**Finding a wanted volume per atom among crystals of space group R-3m that contain chlorine**

This search asks which of 11 crystals of space group R-3m that contain chlorine has a volume per atom of 11.42 Å³ to within 0.50 Å³. Candidates are calculated one by one with PET-OMat-S+D3(BJ), using UPET.

For guidance, the table below gives the known mean atomic mass of each candidate.

```
candidate  mean atomic mass (u)
InAgCl4                      61
ZnCl2                        45
NiCl2                        43
InAuCl4                      76
Na2BrCl                      40
Li4NCl                       13
K2BrCl                       48
RbKCl2                       49
Zn3CdCl8                     49
InCuCl4                      53
MgCl2                        32
```

The choice is guided by a trend seen in earlier results for crystals of space group R-3m that contain chlorine: a higher mean atomic mass mostly means a larger volume per atom.

Our first choice is NiCl2, with a result of 19.37 Å³.

Since the value is too high, we move to Li4NCl, which has a lower mean atomic mass (13 u). The result is 11.75 Å³.

This crystal meets the target of 11.42 Å³, so the search stops after two runs.